The question now is at which biaxial strain in the (001) plane the strain normal to the plane of ZrTiSnPbO6 (Imm2) reaches −1.697 %, to within 0.400 %. I answer it with PET-OMAD-S calculations in UPET. For this question I work with the settings -2.4, -1.2, +1.2 and +2.4 % only, because those are the ones at which a run can be done.

The first run, at −1.2 %, gives 2.339 %.

So far the result is too high, and I know that a crystal that is stretched in a plane usually gets thinner across it. That points me to +1.2 %. It gives −1.581 %. That meets the target −1.697 % within the tolerance, and I stop.